## Finding the strain along [0001] under uniaxial stress that gives PbTe (NiAs type) a chosen refractive index at 589 nm

Let me now determine at which strain along [0001] under uniaxial stress the refractive index at 589 nm of PbTe (NiAs type) equals 5.311 to within 0.005. I calculate it with r2SCAN (shifted to the PBEsol0 gap), running VASP 6.6.1. Keep in mind that the only settings I am able to compute are -1, 0, +1 and +2 %.

To start, I take 0 % and get 5.273. That is too low, and a single run does not tell me which way to go, so I try +1 % next. This gives 5.312. That is within the tolerance, so I stop here. Interpolating between the runs, I would expect exactly 5.311 at about +0.97 %.